This search aims to find the biaxial strain in the (111) plane at which Li2S (antifluorite) attains a phonon-limited electron mobility at 300 K of 149.9 cm²/(V s), to within 2.0 cm²/(V s), using PBEsol calculations in Quantum ESPRESSO. The mobility also draws on other calculations: HSE06 bands from VASP, and GGA electron–phonon couplings from Quantum ESPRESSO. Runs were possible at -2.4, -1.2, 0, +1.2 and +2.4 % and at no other settings, which limits the question to these points.

Starting at 0 %, the calculation returns 128.9 cm²/(V s). The result lies below the target, and with only one run the direction is unknown, so a second run follows at −2.4 %, giving 150.8 cm²/(V s). This lies within the tolerance, so the search ends here. Interpolated between the calculated settings, the point giving exactly 149.9 cm²/(V s) lies at about −2.30 %.